Problem: which of 11 crystals of three elements has a Young's modulus of 83.6 GPa, within 7.0 GPa? I calculate the Young's modulus with MACE-MPA-0 in MACE 0.3.16, one candidate at a time.

The table below shows the volume per atom for every candidate, taken from earlier calculations.

| candidate | volume per atom (Å³) |
|---|---|
| Ni3AuSn4 (C2/m) | 19.05 |
| Li5PCl2 (P2/m) | 18.46 |
| MnCoB2 (Pmn2_1) | 7.72 |
| CsRbI2 (R-3m) | 55.23 |
| Sr3SnO (Pm-3m) | 27.49 |
| ZrGaCo2 (Heusler) | 13.86 |
| ZnAl2Ni (P2_1/m) | 14.09 |
| MnCd3S4 (Pmm2) | 25.16 |
| Zn5SeS4 (Cm) | 20.87 |
| K6BiAs (P4/mmm) | 37.04 |
| ScNbP2 (Pmc2_1) | 15.77 |

Earlier results for crystals of three elements show that those with a larger volume per atom mostly have a lower Young's modulus. I use this to choose the next candidate. I begin with MnCd3S4 and get a Young's modulus of 40.6 GPa. The result is below the target. Next I try Zn5SeS4, whose volume per atom is smaller (20.87 Å³), and obtain 79.0 GPa. That is within tolerance: 79.0 GPa for Zn5SeS4. I made two runs to get here.